Which of 14 gold-doped crystals has a maximum gap near the Fermi level of 0.66 eV, within 0.08 eV? We calculate the maximum gap near the Fermi level one candidate at a time with r2SCAN+rVV10 in the unnamed plane-wave code. From earlier calculations, the distance to the site's neighbours is already known for every candidate:

<table>
<tr><th>candidate</th><th>crystal structure</th><th>defect</th><th>mean distance to neighbours (Å)</th></tr>
<tr><td>InSe</td><td>P-6m2</td><td>Au-doped, cell of 32 atoms</td><td>2.567</td></tr>
<tr><td>Zn2CdTe3</td><td>P3m1</td><td>Au-doped, cell of 24 atoms</td><td>2.708</td></tr>
<tr><td>Cu2ZnSnSe4</td><td>I-42m</td><td>Au-doped, cell of 32 atoms</td><td>2.565</td></tr>
<tr><td>BiFeO3</td><td>R3c</td><td>Au-doped, cell of 40 atoms</td><td>2.163</td></tr>
<tr><td>SnS2</td><td>P6_3mc</td><td>Au-doped, cell of 54 atoms</td><td>2.509</td></tr>
<tr><td>GaN</td><td>zinc blende</td><td>Au-doped, cell of 32 atoms</td><td>2.172</td></tr>
<tr><td>WO3</td><td>P4/ncc</td><td>Au-doped, cell of 32 atoms</td><td>1.949</td></tr>
<tr><td>Cs2YAgF6</td><td>Fm-3m</td><td>Au-doped, cell of 40 atoms</td><td>2.441</td></tr>
<tr><td>Nb2O5</td><td>C2/c</td><td>Au-doped, cell of 42 atoms</td><td>1.988</td></tr>
<tr><td>MnNiHO3</td><td>Cmc2_1</td><td>Au-doped, cell of 24 atoms</td><td>2.150</td></tr>
<tr><td>CdSiP2</td><td>I-42d</td><td>Au-doped, cell of 40 atoms</td><td>2.446</td></tr>
<tr><td>Cs3K2AgSb2</td><td>R-3m</td><td>Au-doped, cell of 32 atoms</td><td>2.669</td></tr>
<tr><td>Si2N2O</td><td>Cmc2_1</td><td>Au-doped, cell of 40 atoms</td><td>2.046</td></tr>
<tr><td>Cu2HgSiTe4</td><td>I-42m</td><td>Au-doped, cell of 40 atoms</td><td>2.719</td></tr>
</table>

Earlier results for gold-doped crystals show that those with a larger distance to the site's neighbours mostly have a smaller maximum gap near the Fermi level, which helps choose where to look next. We start with Au-doped Cs3K2AgSb2, which gives a maximum gap near the Fermi level of 1.60 eV. The value lies above the target, and Au-doped Cu2HgSiTe4, whose distance to the site's neighbours of 2.719 Å is larger, is tried next. The result is 0.30 eV. Too low a value calls for a smaller distance to the site's neighbours. The candidate Au-doped Zn2CdTe3, with 2.708 Å, is calculated next and gives 1.11 eV. The search stops here without a match. Going by the results so far and the rule that guided the search, the crystal we are after should have a distance to the site's neighbours between 2.708 Å and 2.719 Å, but none of the candidates not yet tried falls in that range. The closest result came from Au-doped Cu2HgSiTe4, at 0.30 eV. This took three runs in total.